One candidate at a time, SevenNet-0 calculations in SevenNet give the shear modulus of 8 crystals of space group I4_1/amd, with the aim of reaching 25.0 GPa within 3.0 GPa.

Earlier calculations give the following formation energy for each of the candidates.

```
candidate  formation energy (eV/atom)
TiO2                           -3.092
CaZnO2                         -2.149
SnO2                           -1.624
MnPbSe2                        -0.465
HfSiO4                         -3.228
MnCdSe2                        -0.426
BSbO4                          -1.732
ZrSiO4                         -3.119
```

Since earlier results for crystals of space group I4_1/amd show that those with a higher formation energy mostly have a lower shear modulus, the formation energy of each candidate offered a guide to where its shear modulus would lie. For the first candidate, CaZnO2, the calculated shear modulus is 48.1 GPa. With the value too high, a candidate with a higher formation energy follows. SnO2, whose formation energy is -1.624 eV/atom, gives 39.8 GPa. According to a straight line through the last two results, a formation energy of about -0.688 eV/atom should meet the target. The closest of the remaining crystals is MnPbSe2, with -0.465 eV/atom, which gives 26.0 GPa. The search ends here, as this crystal is the one that was looked for.